**AlN (wurtzite): adjusting biaxial strain in the (10-10) plane to reach a set mean nearest-neighbour distance**

To find the biaxial strain in the (10-10) plane at which the mean nearest-neighbour distance of AlN (wurtzite) comes to 1.8816 Å within 0.0010 Å, we ran PBEsol calculations in SIESTA. The possible settings were -2.4, -1.6, -0.8 and 0 %, and runs were restricted to these.

At 0 %, the first calculation gave 1.8957 Å.

Because stretching a crystal usually moves its atoms apart and the last result was too high, the next setting followed directly: −1.6 %. Its run gave 1.8819 Å. The value was within the tolerance, so we stopped after two runs.